## Crystals of space group P422 with a specified elastic constant C44

Target: elastic constant C44 = 17.7 GPa ± 3.0 GPa. Candidates: 14 crystals of space group P422. Method: PET-OMat-S in UPET, one candidate per run. For each candidate, the volume per atom is available from earlier calculations. The values are these:

| candidate | volume per atom (Å³) |
|---|---|
| TaWSe8 | 22.7 |
| Nb8GaNi2Si | 16.4 |
| In8Co2AgAu | 20.8 |
| TaNbS8 | 18.6 |
| Nb8Ni2SiSb | 17.1 |
| HfWTe8 | 30.3 |
| TaSbS8 | 21.7 |
| TiWTe8 | 29.1 |
| TaWS8 | 18.3 |
| ZrWS8 | 19.0 |
| TaNbSe8 | 22.9 |
| TaVSe8 | 22.1 |
| TaNbTe8 | 30.0 |
| Nb8AlNi2Si | 16.5 |

Among crystals of space group P422, a larger volume per atom has in earlier results mostly gone with a lower elastic constant C44. The choice of candidates follows this rule. The first candidate is TaNbS8, with an elastic constant C44 of 41.7 GPa. The value is above the target, which calls for a larger volume per atom. TaWSe8, at 22.7 Å³, gives 20.3 GPa. This crystal is the one sought, and the search ends after two runs.